To find the biaxial strain in the (010) plane at which WMo3S8 (Imm2) has a mean nearest-neighbour distance of 2.3989 Å (within 0.0005 Å), I ran LDA calculations in SIESTA. Calculations can only be done at 0, +0.5, +1 and +1.5 %.

The first run is at 0 % and gives 2.3892 Å.

So far the value is too low. The next setting follows from the fact that stretching a crystal usually moves its atoms apart, which points to +1 %. Its result is 2.3955 Å.

A straight line through the last two runs reaches the target at about +1.54 %. The nearest available setting is +1.5 %, which gives 2.3988 Å.

The value is acceptably close to 2.3989 Å, so no further runs are needed.